The question here is which of 12 crystals that contain ruthenium has a minimum optical phonon frequency of 249 cm⁻¹, within 6 cm⁻¹, with the minimum optical phonon frequency calculated for one candidate at a time at the r2SCAN level in GPAW 26.7.0. The following table records the mean atomic mass, already known for every candidate.

| candidate | structure | mean atomic mass (u) |
|---|---|---|
| TiTaRu2 | Heusler | 108 |
| RuP2 | Pnnm | 54 |
| PtRu | R-3m | 148 |
| Al2CuRu | P4/mmm | 55 |
| AlCuRu | half-Heusler | 64 |
| Al2CoRu | P4/mmm | 53 |
| Li2AlRu | F-43m | 35 |
| NbAlRu2 | P4/mmm | 81 |
| LiCrRu2 | Heusler | 65 |
| Al2Ru | Fddd | 52 |
| Al2Ru | I4/mmm | 52 |
| RuSi2 | fluorite | 52 |

Among crystals that contain ruthenium, earlier results indicate that a higher mean atomic mass mostly goes together with a lower minimum optical phonon frequency, which served as a guide in selecting the next candidate.

The first candidate is Al2CoRu, whose minimum optical phonon frequency comes out as 186 cm⁻¹. The value lies below the target, which points to a candidate whose mean atomic mass is lower. For Li2AlRu, with 35 u, the result is 251 cm⁻¹. As this result meets the target within the tolerance, this crystal is the one being looked for, and the search was complete after two runs.